Matching a required volume per atom within crystals of space group Cmmm that contain tellurium

Sought: one of 11 crystals of space group Cmmm that contain tellurium with a volume per atom of 29.6 Å³, within 0.8 Å³. Candidates are calculated one at a time with r2SCAN in the unnamed plane-wave code. For all candidates the mean atomic mass is known and listed below.

\begin{tabular}{lr}
\hline
candidate & mean atomic mass (u) \\
\hline
Bi4TeSeO4 & 110.6 \\
MoTeO6 & 39.9 \\
Bi4TeSO4 & 106.0 \\
W2TeO9 & 53.3 \\
GaIn3Te4 & 115.6 \\
SnPb3Te4 & 156.3 \\
BiSbTe2O2 & 103.0 \\
TaTeO & 108.2 \\
CrIn2TeO8 & 44.8 \\
Sb4TeSO4 & 71.1 \\
InSbTe4 & 124.5 \\
\hline
\end{tabular}

Among crystals of space group Cmmm that contain tellurium, those with a higher mean atomic mass have mostly had a larger volume per atom in earlier results, and the search uses this.

1. First candidate: SnPb3Te4. Its volume per atom comes out as 34.3 Å³.
2. This is too high, so the next candidate has a lower mean atomic mass: GaIn3Te4, with 115.6 u. It gives 29.1 Å³.

The result is within the tolerance. This crystal is the one sought, found after two runs.